The task was to set the thickness of a film with (110) faces so that InBi (zinc blende) had a mean nearest-neighbour distance of 2.907 Å, within 0.001 Å. Calculations with SevenNet-0 in SevenNet answered it. The answer had to come from runs at 7.3, 9.7, 12.1 and 14.5 Å. Those were the only settings allowed.

We started at 7.3 Å. The result was 2.901 Å.

The first run had used the setting at one end of the range. Its result was too low. Only settings on one side were left. The next was 9.7 Å. It gave 2.907 Å. That fell within the tolerance. No further run was needed.